# The biaxial strain in the (001) plane at which Ga5InAs3P3 (Cm) attains a given volume per atom

The task is to find the biaxial strain in the (001) plane that brings the volume per atom of Ga5InAs3P3 (Cm) to 23.00 Å³, within 0.03 Å³, with GFN1-xTB calculations in tblite 0.8.0. Runs could be performed at -2.25, -1.5, -0.75 and 0 % and at no other settings.

Starting at 0 %, the result is 23.42 Å³.

The value so far is too high. Since stretching a crystal usually gives it more volume, the next setting is −0.75 %, which gives 23.21 Å³.

A linear estimate from the last two runs puts the target near −1.50 %. The closest setting available is −1.5 %, which gives 23.01 Å³.

This falls within the tolerance, which concludes the search.